## Search among crystals of the NiAs type for a target Fermi velocity

Sought is a crystal among 11 crystals of the NiAs type whose Fermi velocity is 3.153 ×10⁵ m/s (within 0.300 ×10⁵ m/s). Candidates are calculated one after the other with SCAN, using VASP 6.6.1. The crystal structures had been relaxed with PBEsol before these calculations. For each candidate, the mean atomic mass is known beforehand. These values are listed here.

| candidate | mean atomic mass (u) |
|---|---|
| MoN | 55.0 |
| ScTe | 86.3 |
| PtSi | 111.6 |
| PdSe | 92.7 |
| CrSb | 86.9 |
| FeS | 44.0 |
| PtSn | 156.9 |
| ZrN | 52.6 |
| FeTe | 91.7 |
| NbN | 53.5 |
| FeSe | 67.4 |

Earlier results for crystals of the NiAs type show that those with a higher mean atomic mass mostly have a higher Fermi velocity. This was used to guide the choice of candidates. PtSn is calculated first, and its Fermi velocity comes out as 10.429 ×10⁵ m/s. Since the value is too high, a lower mean atomic mass is looked for. FeSe (67.4 u) is chosen and gives 3.735 ×10⁵ m/s. The linear estimate from the last two results is a mean atomic mass of about 59.6 u. The remaining candidate nearest to that is MoN, at 55.0 u, and it gave 7.306 ×10⁵ m/s. Against the rule of thumb, MoN led further from the target, which shows that more than the mean atomic mass matters. The search is continued nonetheless. Since the value is too high, a lower mean atomic mass is looked for. FeS (44.0 u) is chosen and gives 2.894 ×10⁵ m/s. With this, the sought crystal is found, and no further candidates were calculated.